Share of As replaced by P and the density of Al3Ga2InAs6 (Cm)

Calculations with PBEsol in VASP are used to locate the share of As replaced by P at which the density of Al3Ga2InAs6 (Cm) equals 4.2 g/cm³ to within 0.1 g/cm³. Runs are available only at 0, 33.3, 50, 75 and 100 %.

Run 1 at 100 %: 3.4 g/cm³.

The starting run, at the edge of the range, returned a value below the target. This leaves settings on a single side. The run with 50 % follows and yields 4.0 g/cm³.

A straight line through the last two runs reaches the target at about 33 %. The nearest available setting, 33.3 %, gives 4.2 g/cm³.

The search is complete after three runs, since this value is within the tolerance.